Using GPAW 26.7.0 with r2SCAN, I searched for the strain along [001] under uniaxial stress at which the volume per atom of Ge2N2O (Cmc2_1) comes to 13.797 Å³, within 0.010 Å³. The settings we could run are -1.5, -1, -0.5 and 0 %. Nothing in between was computed.

At 0 % the result is 13.827 Å³. The value so far is too high. Since stretching a crystal usually gives it more volume, the next run goes to -1 %, which gives 13.719 Å³. A linear estimate gives about -0.28 %. The closest available setting is -0.5 %, with 13.771 Å³. Between -0.5 % and 0 % there is no other setting, and the target of 13.797 Å³ sits between their results. Neither is within the tolerance. The nearer one is -0.5 %, giving 13.771 Å³. Drawing a straight line between the two gives about -0.27 % for the target.